Selecting from calcium-doped crystals that contain oxygen by change in volume per atom

This search covers 15 calcium-doped crystals that contain oxygen. It seeks a change in volume per atom of 3.063 % (tolerance 0.200 %) and calculates it with r2SCAN in VASP for one candidate at a time. The distance to the site's neighbours of each candidate, known from earlier calculations:

```
candidate  crystal structure                      defect  mean distance to neighbours (Å)
ZnO                 wurtzite  Ca-doped, cell of 36 atoms                             2.20
IrO2                P4_2/mnm  Ca-doped, cell of 24 atoms                             2.17
ScIn3O6                   R3  Ca-doped, cell of 40 atoms                             2.31
NiO                     R-3m  Ca-doped, cell of 28 atoms                             2.24
Sr2ZrTiO6               I4/m  Ca-doped, cell of 30 atoms                             2.82
SrO                rock salt  Ca-doped, cell of 32 atoms                             2.51
LiNbO3                   R3c  Ca-doped, cell of 40 atoms                             2.27
YTaO4                   C2/c  Ca-doped, cell of 24 atoms                             2.42
NaIO4                 I4_1/a  Ca-doped, cell of 24 atoms                             2.48
LaY2Sc3O9                 Cm  Ca-doped, cell of 30 atoms                             2.46
YAlO3                    R32  Ca-doped, cell of 40 atoms                             2.36
BaTiO3                  P4mm  Ca-doped, cell of 40 atoms                             2.81
Na2TaO3                 C2/m  Ca-doped, cell of 36 atoms                             2.36
La2YAlO6                 R-3  Ca-doped, cell of 40 atoms                             2.27
MgCdC2O6                 R-3  Ca-doped, cell of 40 atoms                             2.28
```

Among calcium-doped crystals that contain oxygen, a larger distance to the site's neighbours has mostly gone with a smaller change in volume per atom in earlier results, and the choice follows this. For Ca-doped IrO2, the first candidate, the result is 3.683 %. Too high, so next is Ca-doped NiO, with its larger distance to the site's neighbours (2.24 Å). It comes out at 3.116 %. This crystal is the one looked for, found after two runs.